The goal is a maximum atomic spin moment of 2.81 μB for Fe2Ni5 (C2/m), give or take 0.01 μB. The question is what biaxial strain in the (001) plane gets there. We use PBE calculations in SIESTA to find out. The crystal structures were relaxed beforehand with a different method, PBEsol. Runs were possible at a fixed set of settings only. These were 0, +1.5, +3 and +4.5 %.

The search begins at +3 %, with a result of 2.79 μB.

The result is below the target. We need a second point to learn the direction. At +4.5 %, we get 2.82 μB. That meets the target of 2.81 μB, so the search is over.